The question is which of 11 crystals of four elements has a minimum direct gap of 3.7 eV. A tolerance of 0.1 eV is allowed. Each candidate is calculated one at a time with LAK in VASP 6.6.1. The crystal structures were relaxed beforehand with PBEsol.

The following table shows the mean atomic mass for each candidate. These values are known in advance.

| candidate | structure | mean atomic mass (u) |
|---|---|---|
| Ga5Sb2As2P | R3m | 77.30 |
| BaGeP2O8 | C2/m | 33.33 |
| MgAg2SiS4 | I-4 | 49.55 |
| Al3Ga2SbAs4 | R3m | 64.18 |
| NbInSi2O8 | I-4m2 | 32.66 |
| Hf2SiGeO8 | Cmm2 | 48.81 |
| Ba3ZrHfO7 | I4mm | 66.14 |
| CaMgAsI | Pmm2 | 66.55 |
| LiLu4ScS8 | F-43m | 72.02 |
| Ba2TiSnO6 | Pmm2 | 53.72 |
| HfTi2Pb3O9 | Cm | 69.32 |

Among crystals of four elements, a higher mean atomic mass mostly goes with a smaller minimum direct gap. Earlier results show this. We use it to pick the next candidate.

The first calculation is for HfTi2Pb3O9. It yields 3.1 eV. This is too low. So a crystal with a lower mean atomic mass comes next. That is Al3Ga2SbAs4, with a mean atomic mass of 64.18 u. It gives 0.9 eV. Al3Ga2SbAs4 did not behave as expected. Its value moved away from the target. The mean atomic mass alone does not decide the result. We continue. As the value falls short of the target, the next candidate should have a lower mean atomic mass. This is NbInSi2O8, at 32.66 u, which gives 3.7 eV. This crystal is the one we were looking for. The search ends.